## Finding the share of Se replaced by S at which PtSnSe4 (single layer) reaches a set mean nearest-neighbour distance

We look for the share of Se replaced by S that brings the mean nearest-neighbour distance of PtSnSe4 (single layer) to 2.428 Å, within 0.006 Å, calculating each setting with PBEsol in GPAW. We can only run the calculations at 0, 25, 50, 75 and 100 %.

Run one is at 0 %. It gives 2.539 Å.

The value from the first run, made at the extreme setting, is too high. With only one direction left, we take 50 % next. The result is 2.455 Å.

A linear estimate based on the last two runs gives 66 %. Next is 75 %, the closest available setting, with a result of 2.430 Å.

This is within the tolerance, so the search ends here.